We determine the pressure at which the maximum atomic spin moment of Mn2FeSnC (P4/mmm) reaches 1.227 μB, within 0.009 μB, using PBEsol calculations in Quantum ESPRESSO 7.5. The geometries entering these calculations had been relaxed with PBE. Calculations are available only at 0, 2, 4 and 8 GPa.

We begin at 0 GPa, which gives 1.282 μB. Because the first run, at the end of the range, produced a value above the target, the search continued on the only side left. The run at 4 GPa gave 1.169 μB.

A straight line through the two most recent points meets the target near 1.9 GPa. The run at 2 GPa, the nearest possible setting, yields 1.222 μB. The target of 1.227 μB is thus met within the tolerance, and the search stops here.